We want to find, among 17 crystals of three elements, one with an effective hole mass of 1.165 mₑ (within 0.100 mₑ). Each candidate is calculated in turn using PBE+D3(BJ) in VASP.

The table below lists the band gap of each candidate, as known from earlier calculations.

```
candidate	band gap (eV)
W2Se3S (P2/m)	0.8
ReSeS (P-1)	1.1
Be2Br3Cl (Cm)	5.5
Ga3InSe4 (Pm)	0.5
Zr5Se2S8 (P-3m1)	0.3
Mg2ZnO3 (I4/mmm)	2.4
Hf4Se5S3 (Cm)	0.4
ZnSn5O6 (Pm)	0.6
AlAuCl4 (C2/m)	1.5
Sb3As5O12 (P1)	3.2
GeSiC2 (P-6m2)	1.3
SnPF (P3m1)	0.5
Zn2PI (P3m1)	0.8
ScAlO3 (R3m)	2.8
Mg2BrCl3 (P3m1)	4.6
ZnSn3O4 (I4mm)	1.3
Al2SbAs (Pca2_1)	1.3
```

In crystals of three elements, the band gap and effective hole mass have tended to move together in earlier results: a larger band gap mostly means a larger effective hole mass. That guides the search. For the first calculation I took Zn2PI. The result is 0.242 mₑ. That falls short, so the next candidate is Mg2ZnO3, with a larger band gap of 2.4 eV. Its result is 0.848 mₑ. Fitting a straight line to the last two results suggests a band gap of about 3.2 eV. Among the remaining candidates, Sb3As5O12 (3.2 eV) is nearest, and it gives 2.801 mₑ. The linear estimate from the last two results is a band gap of roughly 2.5 eV. ScAlO3, with 2.8 eV, is the closest of those left, and its result is 1.171 mₑ. This crystal matches the target within tolerance, which ends the search.